Task: find the share of N replaced by C at which the density of states near the Fermi level of Ta3Nb4VN8 (Cm) reaches 0.100 states/eV per atom, within 0.030 states/eV per atom. Calculations use r2SCAN in the unnamed plane-wave code. Runs are possible at 0, 25, 62.5, 75 and 100 % only.

We begin at 100 % and get 0.702 states/eV per atom.

Too high on the first run, which used an end setting. The remaining settings all lie on one side. Next: 62.5 %. Result: 0.564 states/eV per atom.

The step was too small. Going further, to 0 %, gives 0.094 states/eV per atom.

This falls within the tolerance, and the search is done.

By interpolation, the setting for exactly 0.100 states/eV per atom is about 0.8 %.